Goal: among 11 crystals that contain tin, find one whose volume per atom is 15.15 Å³ within 0.60 Å³. Calculations use PBE in VASP, one crystal at a time.

Each candidate's mean atomic mass is given here:

\begin{tabular}{lrr}
\hline
candidate & structure & mean atomic mass (u) \\
\hline
Ge3Sn & R3m & 84.1 \\
Sc2GeSnO7 & Cm & 35.7 \\
Sn2Pb2SeS3 & R3m & 103.4 \\
AlGaIn2Sn8P4 & P-6m2 & 87.5 \\
Ca7Mn4Ga4Sn9 & P4/m & 77.0 \\
FeCu2SnSe4 & Fmm2 & 77.2 \\
MnCoSn2O6 & R3 & 44.7 \\
La5Al2Co2Sn & Cmcm & 98.5 \\
GaSn & Aem2 & 94.2 \\
Ge3Sn & Cmcm & 84.1 \\
Zn2SiSnN4 & Pc & 41.7 \\
\hline
\end{tabular}

We use a trend from earlier results for crystals that contain tin: where the mean atomic mass is higher, the volume per atom is mostly larger.

We calculate AlGaIn2Sn8P4 first and get 24.76 Å³.

Since the result is too high, the next candidate has a lower mean atomic mass: MnCoSn2O6, at 44.7 u, giving 11.94 Å³.

That falls short. A higher mean atomic mass should help, so we take Ca7Mn4Ga4Sn9 with 77.0 u. It yields 24.34 Å³.

The search ends without a match. The results so far and the search rule point to a mean atomic mass between 44.7 u and 77.0 u. No untried candidate lies in that range. The closest result was for MnCoSn2O6, at 11.94 Å³.